Problem: which of 11 crystals of space group R-3m that contain chlorine has a refractive index of 1.66, within 0.02? The refractive index is calculated with PBE in VASP, one candidate at a time. Given data: the band gap of every candidate, taken from earlier calculations.

```
candidate  band gap (eV)
NaLiCl2             5.45
Li4BrCl3            5.07
NaAgCl2             2.48
Li2BrCl             5.02
LiCuCl2             1.77
KNaCl2              4.96
LiAuCl2             0.87
Na2HCl              3.97
Sr2NCl              1.94
Na2BrCl             4.17
SrMgCl4             3.78
```

Among crystals of space group R-3m that contain chlorine, a larger band gap has mostly gone with a lower refractive index in earlier results, so the search uses this as a guide. For Li4BrCl3, the first candidate, the calculation gives 1.76. The result lies above the target, so NaLiCl2, whose band gap is larger at 5.45 eV, is tried. It gives 1.64. The search therefore ends here, after two runs, with the crystal that reaches 1.66.